For ZrTaN2 (P-6m2), the strain along [11-20] under uniaxial stress is changed until the Fermi velocity is 4.47 ×10⁵ m/s, within 0.01 ×10⁵ m/s. All runs are done with PBE in the unnamed plane-wave code. Only the values -2.25, -1.5, -0.75 and 0 % can be sampled in the calculations.

The first run, at −0.75 %, gives 4.44 ×10⁵ m/s. The value is too low. A second run, at −2.25 %, is needed to see which way to go. It gives 4.51 ×10⁵ m/s. A straight line through the last two runs reaches the target at about −1.39 %. The nearest available setting is −1.5 %, which gives 4.47 ×10⁵ m/s. The value is within the tolerance. No further runs are needed. The search took three runs.